Using HSE06 in VASP, I searched for the biaxial strain in the (001) plane at which the minimum direct gap of ZrTiO4 (I-4m2) equals 4.039 eV, within a tolerance of 0.010 eV. The calculations used crystal structures that had previously been relaxed with PBE. As it stands, we can compute results at -1.6, -0.8, 0, +0.8 and +1.6 % and at no other settings.

The calculation at 0 %, the first of the series, gave 3.903 eV. The result is too low, but a single run cannot indicate the direction. A second run at +1.6 % gave 3.809 eV.

On a straight line through the two latest runs, the target falls at about −2.31 %. The run at −1.6 %, the closest available, gave 4.035 eV. As this is within the tolerance, no further runs were needed. The search took three runs in total.

The runs described above are listed below in the order in which they were made.

\begin{tabular}{lr}
\hline
strain (\%) & minimum direct gap (eV) \\
\hline
0 & 3.903 \\
1.6 & 3.809 \\
-1.6 & 4.035 \\
\hline
\end{tabular}